To find a band gap of 0.53 eV within 0.09 eV among 12 crystals of space group P-4m2, candidates are calculated one at a time with HISS in the unnamed plane-wave code. Known values of mean atomic mass for the candidates are given below.

\begin{tabular}{lr}
\hline
candidate & mean atomic mass (u) \\
\hline
SiGe2Sn & 73.01 \\
In2Au2SnSb & 144.01 \\
In2Cu2SnSb & 99.53 \\
B2AsP & 31.88 \\
In2Ni2SnSb & 97.92 \\
Ti2NiPtGe2 & 82.46 \\
MgHgTe2 & 120.02 \\
Al2AsP & 39.96 \\
B2AsN & 27.64 \\
Zn2SeO & 56.43 \\
Cd2SeO & 79.95 \\
In2Ag2SnSb & 114.31 \\
\hline
\end{tabular}

Since earlier results for crystals of space group P-4m2 show that a higher mean atomic mass mostly goes with a smaller band gap, the choice follows this trend.

First, SiGe2Sn is calculated, giving 0.88 eV.

This is too high, so a crystal with a higher mean atomic mass follows: Ti2NiPtGe2 (82.46 u), which gives 0.58 eV.

The search therefore ends here, with this crystal as the one sought.